We search for the share of Si replaced by Ge at which the volume per atom of Si3N4 (Fd-3m) equals 8.30 Å³ within 0.08 Å³, using PBEsol in Quantum ESPRESSO. Runs can only be done at 0, 33.3, 66.7, 83.3 and 100 %. Nothing in between is available.

At 83.3 %, the first calculation yields 9.67 Å³. This is too high, and a single run does not show which way to go. A second run at 33.3 % gives 8.79 Å³. From a linear estimate through the last two points, the target lies near 5 %. The closest available setting, 0 %, yields 8.30 Å³. That is close enough to the target of 8.30 Å³, so the search stops here after three runs.